Screening crystals that contain sulfur for a target Fermi velocity

The target was a Fermi velocity of 3.0 ×10⁵ m/s, within 0.1 ×10⁵ m/s. The candidates were 10 crystals that contain sulfur. I calculated one at a time, with PBE in SIESTA.

Here is the mean nearest-neighbour distance of each candidate from earlier calculations.

```
candidate,mean nearest-neighbour distance (Å)
Nb2SnS (Imm2),2.595
CaMnSO (Pmmm),2.264
CdNiS2 (R3m),2.324
Cd2TeS (R-3m),2.845
Zn2SeS (R-3m),2.617
Fe2SO (R-3m),2.246
Hg2TeS (R-3m),2.845
NaS (NiAs type),2.852
InAuS2 (C2/m),2.636
AuS (rock salt),2.632
```

Earlier results for crystals that contain sulfur show that those with a larger mean nearest-neighbour distance mostly have a higher Fermi velocity. I used that to pick the next candidate.

First up was Zn2SeS. The result was 3.6 ×10⁵ m/s. The result was above the target. So I went to a smaller mean nearest-neighbour distance and chose Nb2SnS (2.595 Å). That gave 3.2 ×10⁵ m/s. That is too high, so I picked a crystal with a smaller mean nearest-neighbour distance: CdNiS2, at 2.324 Å. It gave 3.0 ×10⁵ m/s. This one fits, so I stopped here.